Calculations with vdW-DF-C09 in SIESTA were run to find the biaxial strain in the (001) plane that brings the volume per atom of NiCu4Ag2 (I4mm) to 12.574 Å³, within 0.007 Å³. Calculations can only be run at -4.5, -3, -1.5 and 0 %.

At −1.5 %, the first run gives 12.688 Å³. Because stretching a crystal usually gives it more volume, a value that is too high calls for a move toward −3 %. The run there gives 12.638 Å³. A straight line through the last two runs reaches the target at about −4.9 %. The nearest available setting is −4.5 %, which gives 12.579 Å³. That is close enough to 12.574 Å³, so the search stops after three runs.